The task here is to find the biaxial strain in its plane at which ZrHfSe2S2 (single layer) has a band gap of 0.89 eV, allowing 0.02 eV either way. The calculations use PBE in Quantum ESPRESSO. For this question, I am limited to -1.5, -0.75, 0, +0.75 and +1.5 %.

A run at 0 % comes first, and it yields 0.71 eV. That is too low, and a single run does not tell me which way to go, so I make a second run at +0.75 %. It gives 0.80 eV. A straight line through the last two runs reaches the target at about +1.50 %. The nearest setting available is +1.5 %, which gives 0.88 eV. With this I have reached 0.89 eV within the tolerance, after three runs in all.